# Search over biaxial strain in the (001) plane for a target density in ZrHf4C2N3 (Imm2)

We search for the biaxial strain in the (001) plane at which the density of ZrHf4C2N3 (Imm2) reaches 11.40 g/cm³ within 0.05 g/cm³, using PBE calculations in VASP. The available settings are limited to -3, -1.5, 0, +1.5 and +3 %.

We start at 0 % and obtain 11.94 g/cm³. So far the result is too high. From physics, stretching a crystal usually lowers its density. This points to +1.5 %, and the run gives 11.68 g/cm³.

A linear estimate from the last two runs places the target near +3.1 %. We run the closest available setting, +3 %, and obtain 11.43 g/cm³. We reach the target at +3 % with 11.43 g/cm³, using three runs altogether.